Suppose we need the mean nearest-neighbour distance of Ga4Mo (Immm) to be 2.4677 Å, within 0.0030 Å. We find the pressure that achieves this by calculating with PET-OMat-S in UPET 0.3.1 at one setting after another. The calculations can only be run at the following settings: 0, 2, 4 and 8 GPa.

At 0 GPa, the starting point, the calculation yields 2.4817 Å. The result so far is too high. Since pressure usually brings the atoms closer together, the next setting should lie on the side that corrects this, so we ran 2 GPa, which gave 2.4674 Å. This meets the target within the tolerance, and the search stops here. All together, two runs were made. Interpolated between the runs we have, a value of exactly 2.4677 Å lies at about 1.96 GPa.